### Tuning the volume per atom of BaSr3HF7 (Amm2) through the share of Sr replaced by Pb

In this example we search for a value of the share of Sr replaced by Pb. At that value, the volume per atom of BaSr3HF7 (Amm2) should be 17.682 Å³, give or take 0.040 Å³. We use SevenNet-0 in SevenNet for every run. Keep in mind that only a few settings are available. They are 0, 33.3, 66.7 and 100 %.

The first run is at 33.3 %. It gives 18.002 Å³.

The result is above the target. We do not yet know the direction to move. We try 0 % and get 17.687 Å³. That is what we wanted. The target of 17.682 Å³ is reached within the tolerance, and the search ends after two runs.